At which pressure does the change in volume per atom of LaB6 (Pm-3m) reach -4.0 %, within 0.1 %? We answer this with WC calculations in GPAW 26.7.0. Only a fixed set of settings can be used. These are 2, 4, 6 and 8 GPa.

At 4 GPa, the first run gives -2.1 %.

This is too high. One run does not show which way to go, so we try 8 GPa. It gives -4.0 %.

The value matches -4.0 % within the tolerance, and no further run is needed.